Among 13 crystals of space group Imm2 that contain sulfur, I wanted to find one with a formation energy of -0.569 eV/atom, allowing 0.040 eV/atom. Rather than calculating all of them, I computed the formation energy with AM05 in SIESTA for one candidate after another.

I begin with the mean nearest-neighbour distance of the candidates, known from earlier calculations and given in the table below.

| candidate | mean nearest-neighbour distance (Å) |
|---|---|
| NbSbCS | 2.3589 |
| Cd3SeS2 | 2.5375 |
| ZnHg4Se3S2 | 2.5103 |
| Al2W2SO7 | 1.8895 |
| TaNbCS | 2.3149 |
| Hg2SnTeS2 | 2.7684 |
| ZnCd4Se3S2 | 2.4992 |
| Hg3SeS2 | 2.5549 |
| Cd2SnTeS2 | 2.7804 |
| SnPb2TeS2 | 2.9572 |
| Zn3Cd2TeS4 | 2.4422 |
| Ge2SnTeS2 | 2.7056 |
| Al2W2S5O3 | 2.0790 |

My choice is guided by earlier results for crystals of space group Imm2 that contain sulfur, in which those with a larger mean nearest-neighbour distance mostly also show a higher formation energy.

A first calculation, for SnPb2TeS2, gives -0.434 eV/atom. As the value is too high, I went on to Cd2SnTeS2, whose mean nearest-neighbour distance of 2.7804 Å is smaller. The calculation gives -0.388 eV/atom. The result for Cd2SnTeS2 does not follow the rule of thumb and lies further from the target. The mean nearest-neighbour distance is therefore not the only factor, and I continue. Since the value exceeds the target, the next candidate should have a smaller mean nearest-neighbour distance. I chose Ge2SnTeS2 (2.7056 Å) and obtained -0.227 eV/atom. Contrary to expectation, Ge2SnTeS2 moves the result away from the target. The mean nearest-neighbour distance is thus only a partial guide, but I keep to the search. Since the value exceeds the target, the next candidate should have a smaller mean nearest-neighbour distance. I chose ZnHg4Se3S2 (2.5103 Å) and obtained -0.357 eV/atom. A linear estimate from the last two results places the target near a mean nearest-neighbour distance of 2.1918 Å. The closest remaining candidate is Al2W2S5O3 (2.0790 Å), which gives -1.201 eV/atom. On a linear estimate, the target corresponds to a mean nearest-neighbour distance of about 2.4020 Å. Among the candidates not yet tried, Zn3Cd2TeS4 is closest with 2.4422 Å. Its result is -0.553 eV/atom. I stop here, since this crystal meets the target of -0.569 eV/atom.